The question is which strain along [110] under uniaxial stress brings the density of BaIn2 (P4/nmm) to 6.07 g/cm³ within 0.01 g/cm³. It is answered by runs with PBE+D3 in Quantum ESPRESSO. Results can be obtained at -4.5, -3, -1.5 and 0 % only.

The search begins at -4.5 %, which gives 6.13 g/cm³. So far the value is too high. It is known that stretching a crystal usually lowers its density. This points to -3 % as the next setting. The result is 6.07 g/cm³. This matches the target of 6.07 g/cm³ within the tolerance. The search stops here.